Hg2IO (C2/c): adjusting the strain along [100] under uniaxial stress to reach a set band gap

Suppose we need Hg2IO (C2/c) with a band gap of 0.78 eV, within 0.01 eV. Which strain along [100] under uniaxial stress achieves this? Calculations with PBE+D3(BJ) in VASP 6.6.1 will tell. Calculations are available only at the following settings: -0.8, 0, +0.8 and +1.6 %.

To start, we try 0 %, which gives 0.86 eV. This is too high. With one point we cannot tell which way to go, so a second run is made at +0.8 %. It gives 0.82 eV. Fitting a straight line to the last two results puts the target at roughly +1.60 %. Running at +1.6 %, the nearest setting, gives 0.78 eV. Since this result is within the tolerance of the target, no further run is needed.